Finding a target Grüneisen parameter among crystals of the NiAs type

Target: Grüneisen parameter equal to 2.23 within 0.03, among 14 crystals of the NiAs type. Method PBEsol, code VASP, one candidate per run.

For reference, here is the shear modulus of every candidate, taken from earlier calculations:

```
candidate  shear modulus (GPa)
CdSe                        13
CdS                         16
TiO                        177
InAs                        24
AlAg                        31
RhBi                        48
PtSn                        48
AlRh                        75
CuSn                        39
CoSb                        76
VAs                         90
PtBi                        33
PtPb                        35
TiAs                        69
```

Earlier results for crystals of the NiAs type show that those with a higher shear modulus mostly have a smaller Grüneisen parameter. That guides the choice here.

Starting with AlRh, the Grüneisen parameter comes out as 1.96. Below target, so the next candidate has a lower shear modulus: PtBi at 33 GPa. It gives 2.10. The result is too low. CdSe, whose shear modulus is 13 GPa and so lower, gives 2.39. From a straight-line estimate the target should lie at a shear modulus of about 24 GPa. Next is InAs (24 GPa), giving 2.04. Linear estimate from the last two points: shear modulus about 18 GPa. Nearest candidate left: CdS at 16 GPa. Result: 2.24. That is close enough to 2.23 to be within the tolerance, so this crystal is the one sought.